**Searching films that contain lanthanum for a target density of states near the Fermi level**

Which of 13 films that contain lanthanum has a density of states near the Fermi level of 1.4 states/eV per atom, within 0.1 states/eV per atom? The density of states near the Fermi level is calculated with PBE in VASP 6.6.1, one candidate at a time. The table below lists the mean nearest-neighbour distance of each candidate, taken from earlier calculations.

| candidate | crystal structure | film | mean nearest-neighbour distance (Å) |
|---|---|---|---|
| LaLu2Se3(001) | – | 9 Å, Lu at the surface | 2.8690 |
| La3In(111) | – | 9 Å, In at the surface | 3.4429 |
| La2CdCu2(100) | Cmmm | 4.3 Å | 2.7605 |
| LaY(10-10) | R-3m | 7.4 Å | 3.4653 |
| La3Al2Ga3Sn(100) | – | 13 Å, Sn at the surface | 2.8744 |
| BaSr2LaMg4(010) | – | 8 Å, La at the surface | 3.3464 |
| LaPdRuSn2(100) | I-4m2 | 8.9 Å | 2.6760 |
| LaB6(110) | Pm-3m | 11.8 Å | 1.8662 |
| LaNi2P2(100) | I4/mmm | 4.0 Å | 2.3494 |
| LaGa2Bi3(001) | – | 10 Å, Ga at the surface | 3.1740 |
| LaYSb2(11-20) | R-3m | 6.8 Å | 3.0962 |
| LaZn(110) | CsCl type | 10.6 Å | 3.1639 |
| LaAl3Cu(100) | I4mm | 6.5 Å | 2.6251 |

For films that contain lanthanum, previous results suggest a simple guide: where the mean nearest-neighbour distance is larger, the density of states near the Fermi level is mostly higher as well. The candidates are picked with this in mind.

1. First calculated is LaYSb2(11-20), and the result is 0.5 states/eV per atom.
2. Since the result lies below the target, we turn to a crystal with a larger mean nearest-neighbour distance. This is La3In(111), at 3.4429 Å, and it gives 1.4 states/eV per atom.

With this result the search is complete, and this is the crystal that was looked for.